Calculations at the PBEsol level with VASP 6.6.1 were used to find the biaxial strain in the (0001) plane for which the density of GaAlP2 (R3m) equals 3.06 g/cm³ to within 0.01 g/cm³. The available settings are restricted to 0, +1.5, +3 and +4.5 %.

A value of 3.17 g/cm³ resulted from the initial run at +1.5 %.
The value obtained so far was too high. Since stretching a crystal usually lowers its density, the search moved to +4.5 %, which gave 3.04 g/cm³.
Since the target is bracketed by the runs at +1.5 % and +4.5 %, a run at +3 %, between the two, was performed, yielding 3.10 g/cm³.
The search ends without a suitable setting. The target of 3.06 g/cm³ lies between the results for the neighbouring settings +3 % and +4.5 %, but neither of them is within the tolerance. The closest result, 3.04 g/cm³, is obtained with +4.5 %. Linear interpolation between the two results places the target at approximately +4.0 %.